**Matching a target substitution energy within a set of point defects in crystals that contain tantalum**

We have 10 point defects in crystals that contain tantalum. We want one whose substitution energy is 3.1 eV, give or take 0.2 eV. The substitution energy comes from HSE06 calculations in the unnamed code, one crystal after another.

From earlier calculations, the change in volume per atom of each candidate is known:

| candidate | crystal structure | defect | change in volume (%) |
|---|---|---|---|
| TaNb2SiC4 | P3m1 | B-doped, cell of 32 atoms | 0.731 |
| TiTaAl2 | P4/mmm | Ga-doped, cell of 32 atoms | -0.157 |
| Ca2Ta2O7 | Fd-3m | S-doped, cell of 44 atoms | 2.665 |
| Y4TaN5 | I4 | O-doped, cell of 40 atoms | -0.594 |
| TiTa2Si2 | P4/mbm | Al-doped, cell of 30 atoms | 0.628 |
| TaAl5Rh4 | P4/mmm | Ge-doped, cell of 40 atoms | 0.247 |
| TaV2 | cubic Laves | Mn-doped, cell of 24 atoms | -0.835 |
| Ta15W | Pm-3m | V-doped, cell of 32 atoms | -0.811 |
| TaAs | I4_1md | Bi-doped, cell of 36 atoms | 1.677 |
| YTaO4 | P2/c | Sr-doped, cell of 24 atoms | 4.513 |

We use a trend from earlier results. In point defects in crystals that contain tantalum, the substitution energy is mostly higher when the change in volume per atom is larger.

We calculate Sr-doped YTaO4 first. It gives 5.5 eV. Too high. We move to a smaller change in volume per atom and pick Bi-doped TaAs, whose change in volume per atom is 1.677 %. This gives 3.1 eV. That matches the target. The search stops here.